At which biaxial strain in the (001) plane does YScV2O8 (I-4) attain a strain normal to the plane of 1.436 %, within a tolerance of 0.100 %? Calculations with LDA in CP2K are used to answer this. Calculations are available only at the following settings: -1.5, -0.75, +0.75 and +1.5 %.

An initial calculation at −0.75 % yields 0.714 %. At this stage the result is too low. It is known that a crystal that is stretched in a plane usually gets thinner across it. The search therefore moves to −1.5 %, where the calculated value is 1.466 %. The deviation from 1.436 % is within the tolerance. The search is therefore complete after two runs.